**Finding a given minimum direct gap among crystals of three elements**

The question is which of 10 crystals of three elements has a minimum direct gap of 2.42 eV, within 0.09 eV. The minimum direct gap is calculated with HSE06@PBE in GPAW 26.7.0, one candidate at a time. Structural relaxation was done separately, with r2SCAN, prior to the calculations reported here.

The candidates are listed below together with their known mean atomic mass.

```
candidate         mean atomic mass (u)
Li4CdP2 (R-3m)                      29
ZnCdTe2 (Pmn2_1)                   108
HfP2S6 (Fdd2)                       48
BaSnS2 (P2_1/c)                     80
Al5GaN6 (Amm2)                      24
BaWO4 (Cmcm)                        64
SrSn6N8 (Imm2)                      61
CdZnS2 (P-4m2)                      60
SnClF (P4/nmm)                      58
Pb2SeS (P4/nmm)                    131
```

Within crystals of three elements, previous results suggest that a higher mean atomic mass usually comes with a smaller minimum direct gap, so the mean atomic mass serves as a guide.

The calculation for ZnCdTe2, the first candidate, yields a minimum direct gap of 1.61 eV. Since the result lies below the target, the next candidate should have a lower mean atomic mass. The crystal BaSnS2, with 80 u, gives 2.45 eV. The result lies within the allowed deviation from the target, and this crystal ends the search.